**The net spin moment per atom of crystals of space group P3m1 that contain iridium: finding a suitable crystal**

Which of 10 crystals of space group P3m1 that contain iridium has a net spin moment per atom of 1.26 μB, within 0.04 μB? To answer this, we calculate the net spin moment per atom of one candidate after another with PBEsol in VASP 6.6.1.

The volume per atom of each candidate is known from earlier calculations and is listed in the following table.

```
candidate,volume per atom (Å³)
FeNi2Ir3Si3,13.5
Ni2AgIr3,13.5
Co3Ir,11.6
Al3CoIr4,13.5
Al3CoNiIr,12.3
Co2RhIr,12.3
Co2NiIr,11.6
CoNi2Ir3Si3,13.5
Co2Cu2PtIr,12.4
CoIr,12.5
```

Among crystals of space group P3m1 that contain iridium, a larger volume per atom has mostly gone together with a smaller net spin moment per atom in earlier results. We use this tendency to choose among the candidates. The first candidate is CoNi2Ir3Si3. Its net spin moment per atom comes out as 0.13 μB. Too low a value calls for a smaller volume per atom. The next candidate is Co3Ir, at 11.6 Å³, and it yields 1.24 μB. The result matches the target of 1.26 μB within the tolerance, so this is the crystal we were looking for.